A crystal with a minimum direct gap of 2.04 eV, within 0.06 eV, is sought among 11 crystals of space group P3m1. One candidate at a time is calculated with HSE06@PBE in GPAW 26.7.0. The crystal structures had been relaxed beforehand with a different method, PBE. The mean atomic mass is available for all candidates and appears in the following table.

| candidate | mean atomic mass (u) |
|---|---|
| Zn2Cd4Se3S3 | 76 |
| Li3LaSeC | 42 |
| Mg3Se2S | 44 |
| SrGaSnH | 69 |
| KLiS2 | 28 |
| MgSiN2 | 20 |
| ZnSiN2 | 30 |
| Mg3Zn2CdSe6 | 66 |
| Na3Li3Sb2 | 42 |
| Zn4SeS3 | 55 |
| CaZnCdS3 | 52 |

Earlier results are available for crystals of space group P3m1. They show that the minimum direct gap mostly falls as the mean atomic mass rises, so a higher mean atomic mass points to a smaller minimum direct gap. This guides the selection.

The search starts with Na3Li3Sb2, which gives 1.52 eV. The result is below the target. A lower mean atomic mass is chosen next: ZnSiN2, with 30 u, which gives 2.07 eV. This crystal meets the target within the tolerance. The search is complete.